Pressure as a means of setting the change in volume per atom of Co7Pd6Pt (P4/mmm)

This page records a search for the pressure that brings the change in volume per atom of Co7Pd6Pt (P4/mmm) to −5.41 % (tolerance 0.20 %), using MACE-MPA-0 as implemented in MACE 0.3.16. Calculations are available only at 4, 8, 12 and 16 GPa.

The first run, at 8 GPa, gives −3.85 %. The result lies too high, and one run alone does not indicate the direction of change. A second calculation at 12 GPa yields −5.47 %. This value meets the target within the tolerance, and the search is therefore complete. An interpolation between the runs places the exact target of −5.41 % near 11.85 GPa.